Which of 11 crystals of space group P4/nmm has a maximum zone-centre phonon frequency without LO shift of 378.4 cm⁻¹, within 20.0 cm⁻¹? To answer this, candidates are calculated one after another using PET-MAD-S 1.6 in UPET. For each candidate, the mean atomic mass is available in advance, as follows.

| candidate | mean atomic mass (u) |
|---|---|
| InAgSe2 | 95 |
| CsKScAgCl6 | 54 |
| CaCdBiF | 95 |
| RbZnBi | 120 |
| CaIF | 62 |
| KCdSb | 91 |
| VAlN | 31 |
| NaSiSn | 57 |
| NbAlC | 44 |
| ZrCuSi2 | 53 |
| MgAgP | 54 |

Previous results show a tendency, within crystals of space group P4/nmm, for a higher mean atomic mass to go with a lower maximum zone-centre phonon frequency without LO shift. This informs the order in which candidates are examined.

Starting with MgAgP gives a maximum zone-centre phonon frequency without LO shift of 333.4 cm⁻¹.

This is too low, so a crystal with a lower mean atomic mass comes next: NbAlC, whose mean atomic mass is 44 u. It gives 733.3 cm⁻¹.

Linear estimate from the last two results: mean atomic mass about 53 u. Closest remaining candidate: ZrCuSi2, at 53 u. Result: 364.9 cm⁻¹.

The result is within tolerance of the target, which identifies this as the crystal sought.